For ZnCdO2 (P-4m2), the task is to find the biaxial strain in the (001) plane at which the maximum zone-centre phonon frequency without LO shift equals 514.79 cm⁻¹ to within 2.00 cm⁻¹. The runs below are PBEsol calculations done in VASP 6.6.1. You may choose only among -2.4, -1.2, 0, +1.2 and +2.4 %, since no other settings can be run.

A first calculation at +1.2 % yields 485.23 cm⁻¹. This is too low, and a single run does not show which way to go. So a second run is made at -1.2 %. It gives 504.67 cm⁻¹. A straight line through the last two runs reaches the target at about -2.4 %. The nearest available setting is -2.4 %, which gives 514.46 cm⁻¹. This meets the tolerance, and the search finishes.

All runs described so far are summarised below, in the order in which they were performed.

| strain (%) | max. phonon at Γ, no LO shift (cm⁻¹) |
|---|---|
| 1.2 | 485.23 |
| -1.2 | 504.67 |
| -2.4 | 514.46 |